## WAsBr (P-6m2): setting the volume per atom by pressure

Sought here is the pressure that gives WAsBr (P-6m2) a volume per atom of 18.305 Å³ within 0.070 Å³. The values come from PBE+D3(BJ) in GPAW 26.7.0. At settings other than 0, 1.5, 3 and 6 GPa, no runs can be done.

A first calculation at 1.5 GPa returns 18.722 Å³. The value so far is too high. Since pressure lowers the volume per atom, the next run moves to 6 GPa, which gives 17.767 Å³. Following a straight line through the last two runs leads to about 3.5 GPa. At 3 GPa, nearest to that, the result is 18.352 Å³. This falls within the tolerance, so the search for 18.305 Å³ ends with three runs.